# Target lattice parameter a for Al3Co2CuW2 (Pmmm): search over pressure

For Al3Co2CuW2 (Pmmm), the pressure is varied until the lattice parameter a comes to 3.515 Å within 0.003 Å. Runs use UPET with PET-MAD-S 1.6. Only the settings 0, 4, 8 and 12 GPa are available for runs.

The search starts at 8 GPa with a result of 3.535 Å. The current value is too high. Since pressure usually shortens the lattice parameters, the next run uses 12 GPa, which gives 3.516 Å. This meets the target 3.515 Å within the tolerance. The search ends here, after two runs.